This section identifies which of 11 crystals of space group R-3 that contain selenium has a Young's modulus of 41 GPa, within 2 GPa. We calculated candidates one by one with PET-OMAD-S in UPET.

The table below lists the volume per atom of each candidate from earlier calculations.

| candidate | volume per atom (Å³) |
|---|---|
| MgSiSe3 | 20.932 |
| Sb3Se8 | 25.310 |
| Mg6WSeO12 | 10.547 |
| Mo6SbSe8 | 20.020 |
| La2ZnNiSe6 | 21.765 |
| Li2TaNbSe6 | 20.762 |
| MgTiSe3 | 21.644 |
| LiBi6Se8 | 26.939 |
| Li2NbSbSe6 | 21.606 |
| MgGeSe3 | 22.162 |
| LiW6Se8 | 19.933 |

Earlier results for crystals of space group R-3 that contain selenium show that those with a larger volume per atom mostly have a lower Young's modulus. We used this to guide the choice. For MgGeSe3, the first candidate, the Young's modulus is 59 GPa. To lower the result, we chose Sb3Se8, whose volume per atom is larger (25.310 Å³). This gives 40 GPa. Its value matches 41 GPa within the tolerance, so this crystal is the one we looked for.